# Dependence of the mean nearest-neighbour distance of Ba3ZrTi2O9 (Cmm2) on the biaxial strain in the (100) plane and search for a target value

Runs at different values of the biaxial strain in the (100) plane were performed with r2SCAN in VASP in order to bring the mean nearest-neighbour distance of Ba3ZrTi2O9 (Cmm2) to 2.112 Å, within 0.001 Å. The settings accessible to the calculations are restricted to -0.8, 0, +0.8 and +1.6 %.

A first run at +1.6 % gives 2.125 Å. Because stretching a crystal usually moves its atoms apart, and the current value is too high, the search was moved to 0 %. There, 2.117 Å was obtained. Assuming a linear dependence between the last two points, the target would be reached at about -1.00 %. At -0.8 %, the nearest setting available, 2.112 Å is obtained. The result therefore agrees with the target of 2.112 Å within the tolerance, so no further runs were made. In total, three runs were required.